## Memo: electron affinity requirement and candidate selection among films with (110) faces that contain chlorine

This memo reports a search among 9 films with (110) faces that contain chlorine for one with an electron affinity of 1.537 eV, to within 0.100 eV. Candidates are calculated one after another with PBE using Quantum ESPRESSO 7.5.

The table below lists the mean nearest-neighbour distance of each candidate, taken from earlier calculations.

| candidate | crystal structure | film | mean nearest-neighbour distance (Å) |
|---|---|---|---|
| BaCl2(110) | fluorite | 7.7 Å | 3.12 |
| Cs2PbCl6(110) | Fm-3m | 7.7 Å | 2.80 |
| KCl(110) | rock salt | 9.0 Å | 3.08 |
| CsCl(110) | rock salt | 17.5 Å | 3.46 |
| AgCl(110) | rock salt | 11.9 Å | 2.70 |
| CsTlICl(110) | P4mm | 7.0 Å | 3.15 |
| CsKSnCl6(110) | F-43m | 14.9 Å | 2.70 |
| Cs3K2Cl5(110) | P4/mmm | 5.7 Å | 3.32 |
| Rb2BrCl(110) | P4/mmm | 5.8 Å | 3.40 |

Within films with (110) faces that contain chlorine, the mean nearest-neighbour distance and the electron affinity have tended to move in opposite directions: those with a larger mean nearest-neighbour distance mostly have a smaller electron affinity. This informs the choice.

First up is CsKSnCl6(110), at 4.658 eV. Next, CsTlICl(110), picked for its larger mean nearest-neighbour distance of 3.15 Å because the last value was too high. It returns 1.696 eV. With the result too high, the search moves to Rb2BrCl(110), whose mean nearest-neighbour distance is 3.40 Å, a larger value. It yields 1.545 eV. That matches the target of 1.537 eV, and the search ends after three runs.